We look for the biaxial strain in the (0001) plane that gives AlIn2SbAs2 (P3m1) a maximum zone-centre phonon frequency without LO shift of 327.8 cm⁻¹, within 0.5 cm⁻¹, using MACE-MPA-0 calculations in MACE. The available runs cover -2.4, -1.6, -0.8 and 0 % and nothing in between.

The first run, at -0.8 %, gives 320.7 cm⁻¹. This falls short of the target, but with only one result the direction is unclear. A second run at -1.6 % gives 324.4 cm⁻¹.

A linear estimate based on the last two runs lands at about -2.34 %, so the next run uses -2.4 %, the nearest available setting. It gives 327.7 cm⁻¹. This lies close enough to the target to end the search.